I want to find the strain along [100] under uniaxial stress at which TiSn3Se4S4 (Cm) has a transverse strain of −0.8 %, within 0.1 %. For this I use PET-OMAD-S in UPET. I can only run the calculation at -3, -1.5, +1.5 and +3 %, so I will restrict the search to these settings.

To start, I take +1.5 % and get −0.4 %.

The current result is too high. I use the fact that a crystal that is stretched in one direction usually shrinks across it, so +3 % is the natural next step. It gives −0.7 %.

At +3 %, with −0.7 %, the target of −0.8 % is met after two runs.